Among 9 crystals of four elements, the aim was to find one whose effective electron mass is 0.27 mₑ, give or take 0.02 mₑ. Each candidate was calculated in turn with r2SCAN, using GPAW 26.7.0. Earlier calculations already give us the minimum direct gap for every candidate, listed here:

\begin{tabular}{lr}
\hline
candidate & minimum direct gap (eV) \\
\hline
Ba2MgWO6 (Fm-3m) & 3.41 \\
Mg2Cd3Hg3Te8 (P222) & 0.94 \\
Rb2KScF6 (Fm-3m) & 7.43 \\
BaCa2AsP (P4mm) & 2.29 \\
AlGaAg2S4 (I-4) & 1.99 \\
NaAsCO (R3m) & 3.41 \\
BaSrZnP2 (Cmc2\_1) & 1.08 \\
CsNaBeF4 (P6\_3) & 7.15 \\
HfSi2GeO8 (P2) & 4.49 \\
\hline
\end{tabular}

Among crystals of four elements, a larger minimum direct gap usually goes with a larger effective electron mass, at least in earlier results. That steered which candidates I picked. For Mg2Cd3Hg3Te8, the first candidate, the effective electron mass came out as 0.09 mₑ. Since the result is below the target, I picked AlGaAg2S4, whose minimum direct gap is larger, at 1.99 eV. It came out at 0.21 mₑ. Going by a straight line through the last two results, the target should lie at a minimum direct gap near 2.52 eV. I chose BaCa2AsP (2.29 eV), the closest of those not yet tried, and got 0.35 mₑ. I've come to the end of the search without finding a match. Going by the results so far and the rule we've been searching by, the crystal we want should have a minimum direct gap between 1.99 eV and 2.29 eV, but none of the candidates I haven't yet tried falls in that range. Over three runs in all, the nearest I got was AlGaAg2S4, at 0.21 mₑ.